Here the goal is a band gap of 0.84 eV, to within 0.08 eV, among 10 crystals that contain aluminium. I did the calculations one by one with revPBE+D3(BJ) in GPAW. All geometries had been relaxed with PBEsol before I ran these calculations.

The mean atomic mass is already known for every candidate, as listed below.

```
candidate,mean atomic mass (u)
AlInCu2O4 (P-6m2),41.61
Al2SbAs (R3m),62.66
AlGaIn2N4 (Cm),47.80
AlIn3O6 (R3),46.74
GaAl3N4 (Pm),25.84
Al5InAs5P (Cm),54.61
Al5Sb3AsP (Cm),60.61
Al2BiAs (R3m),84.47
AlAg (WC type),67.43
Al5Sb4P (Imm2),65.29
```

Earlier results for crystals that contain aluminium suggest that the band gap is mostly smaller when the mean atomic mass is higher. That guided my choice.

I started with Al2BiAs, which gives 0.00 eV. That is too low. The next candidate has a lower mean atomic mass. It is Al5Sb4P, at 65.29 u, and it gives 0.81 eV. So this crystal is the answer, after two runs.